For AgMo (Cmmm), the mean nearest-neighbour distance is to be brought to 2.63 Å within 0.01 Å by choosing the biaxial strain in the (001) plane. Runs use MACE-MPA-0 in MACE. No setting other than -1.6, -0.8, 0, +0.8 and +1.6 % can be run.

Starting at −0.8 %, the value comes out at 2.65 Å.

So far the result is too high. It is known that stretching a crystal usually moves its atoms apart. The search therefore moves to −1.6 %, which gives 2.63 Å. The result is within the tolerance. The search is complete after two runs.